We want the biaxial strain in the (010) plane at which VCrO4 (Cmcm) has a density of 4.001 g/cm³, give or take 0.005 g/cm³. To find it we run PBEsol calculations with VASP 6.6.1. What we have to work with is a fixed set of settings, namely 0, +0.8, +1.6 and +2.4 %.

We start at +0.8 %, which gives 4.032 g/cm³. What we have so far is too high. Physics helps here: stretching a crystal usually lowers its density. Following that, the next setting is +2.4 %, and it gives 3.972 g/cm³. The linear estimate from the last two runs is about +1.63 %. We take +1.6 %, as close as we can get, which gives 4.001 g/cm³. That result is within the tolerance, and the search ends.